### Finding the pressure that gives Zr2Hf2CN3 (P3m1) a target lattice parameter c

At which pressure does the lattice parameter c of Zr2Hf2CN3 (P3m1) come to 10.834 Å, within 0.003 Å? We answer this with calculations using PBEsol in Quantum ESPRESSO 7.5. Runs are possible only at 0, 1.5, 3 and 4.5 GPa, and the search therefore stays within this set.

At 0 GPa, the first calculation yields 10.894 Å.

The current value is too high. Since pressure usually shortens the lattice parameters, the search moves to 3 GPa, which gives 10.855 Å.

From a linear estimate through the last two points, the target lies at about 4.6 GPa. At the nearest setting, 4.5 GPa, we find 10.836 Å.

This is close enough to the target of 10.834 Å, and the protocol ends after three runs.

All runs from this protocol appear below, in the order we carry them out.

```
pressure (GPa),c (Å)
0,10.894
3,10.855
4.5,10.836
```